## Finding the biaxial strain in the (0001) plane that gives MoSeS (R3m) a chosen band gap

Using r2SCAN+rVV10 in VASP, we search for the biaxial strain in the (0001) plane that gives MoSeS (R3m) a band gap of 0.94 eV, within 0.01 eV. The calculations used crystal structures that had been relaxed beforehand with r2SCAN+D3(BJ). At settings other than -1.5, -0.75, 0, +0.75 and +1.5 %, no runs could be done.

The search begins at 0 %, and the result there is 0.91 eV. Because the value is too low and one run gives no direction, a second calculation is done at -1.5 %. The result is 0.97 eV. The last two runs give a linear estimate of about -0.75 %. The nearest setting to this is -0.75 %, where the result is 0.94 eV. This is within the tolerance, so the search ended after three runs.